# A target density among crystals that contain indium

Among 9 crystals that contain indium, the aim is to find one whose density equals 4.4 g/cm³ to within 0.2 g/cm³. Candidates are calculated one after another with r2SCAN-L in VASP. The candidates and their known mean atomic mass are listed in the table below.

\begin{tabular}{lr}
\hline
candidate & mean atomic mass (u) \\
\hline
Al2InAs3 (P3m1) & 65.6 \\
AlGaInP3 (I4mm) & 50.7 \\
Ga7In (I4/mmm) & 75.4 \\
NbInPt (half-Heusler) & 134.3 \\
AlGaInAs3 (I4mm) & 72.7 \\
InTe (rock salt) & 121.2 \\
InAg2 (Cmcm) & 110.2 \\
GaIn4B3Sb8 (P3m1) & 96.0 \\
In2Ag2TeSe3 (C2) & 101.2 \\
\hline
\end{tabular}

The choice of candidates is guided by earlier results for crystals that contain indium, in which a higher mean atomic mass mostly coincides with a higher density.

The first candidate is AlGaInAs3, with a density of 5.5 g/cm³.

The result lies above the target. The search therefore moves to Al2InAs3, whose mean atomic mass is lower at 65.6 u, and obtains 4.4 g/cm³.

This is the crystal that was looked for, and the search ends.